The volume per atom of ZnCuO2 (P3m1) should reach 11.458 Å³, within 0.005 Å³. The strain along [1-100] under uniaxial stress needed for this is found from PBEsol calculations in Quantum ESPRESSO. Calculations are available only at the following settings: -2, -1, 0, +1 and +2 %.

At -2 %, the first run yields 11.427 Å³. Because stretching a crystal usually gives it more volume and the value so far is too low, -1 % is the setting to try next. It gives 11.457 Å³. This meets the target of 11.458 Å³: -1 % gives 11.457 Å³, after two runs.